Which strain along [1-100] under uniaxial stress gives WN2 (P-6m2) an electronic permittivity of 13.36, to a tolerance of 0.01? Runs with r2SCAN in the unnamed plane-wave code settle the question. Only the settings -1, 0, +1 and +2 % may be used for the runs.

The search begins at 0 %, which gives 13.24.
With the value too low and only one run available, the direction is unknown, and a second run at +1 % returns 13.29.
The straight line through the two most recent results meets the target at about +2.4 %. The nearest possible setting is +2 %, and it gives 13.36.
That result lies within the tolerance, and the search is complete.